Question: at which thickness of a film with (11-20) faces does the minimum direct gap of MgZnO2 (P3m1) reach 2.11 eV, within 0.01 eV? I answer it with PBEsol calculations in VASP. The settings available to me are 4.9, 6.5, 8.2 and 9.8 Å, and no others.

I start at 4.9 Å, which gives 2.25 eV. My first run was at one end of the range of settings, and its value came out too high. That leaves only settings on one side, so I ran 6.5 Å next. It gives 2.22 eV. Still short of the target in the same direction, so next is 8.2 Å. Result: 2.11 eV. The result matches the target of 2.11 eV closely enough, so I end the search.